**Strain along [010] under uniaxial stress and the volume per atom of Pt8SeS7 (P1)**

At which strain along [010] under uniaxial stress does the volume per atom of Pt8SeS7 (P1) come to 17.972 Å³, within 0.006 Å³? The question is addressed by calculations with CHGNet 0.3.0, carried out in the chgnet package. Runs can be carried out at -1.6, -0.8, 0, +0.8 and +1.6 %, and at no other settings.

For the first run, at 0 %, the value obtained is 17.946 Å³. Given that stretching a crystal usually gives it more volume, and that the present value is too low, the setting +1.6 % follows. Its result is 18.004 Å³.

A straight line through the last two runs reaches the target at about +0.72 %. The nearest available setting is +0.8 %, which gives 17.968 Å³. The result is close enough to the target value of 17.972 Å³, so the search ends after three runs.